We want the pressure at which Sn (diamond) has a lattice parameter a of 6.47 Å, give or take 0.01 Å. To find it we run r2SCAN calculations with GPAW 26.7.0. What we have to work with is a fixed set of settings, namely 0, 0.5, 1 and 2 GPa.

Beginning at 0 GPa, the result is 6.55 Å. What we have so far is too high. Physics helps here: pressure usually shortens the lattice parameters. Following that, the next setting is 1 GPa, and it gives 6.51 Å. Drawing a straight line through the last two points puts the target near 2.00 GPa, so we go to 2 GPa, the closest available setting, and get 6.46 Å. That is within the tolerance of the target, so the search stops here.

Here are all of those runs again, listed in the order we did them.

```
pressure (GPa)  a (Å)
0                6.55
1                6.51
2                6.46
```